**Finding the pressure that gives Mo (bcc) a target density**

The target is a density of 10.22 g/cm³ (within 0.01 g/cm³) for Mo (bcc). Calculations with r2SCAN in VASP 6.6.1 locate the required pressure. Runs are available at 0, 1.5, 3 and 4.5 GPa and at no intermediate values.

Starting from 4.5 GPa, the result is 10.33 g/cm³. The value so far is too high. Since pressure raises the density, the next run uses 1.5 GPa and gives 10.22 g/cm³. This value is within the tolerance, and the search stops here after two runs.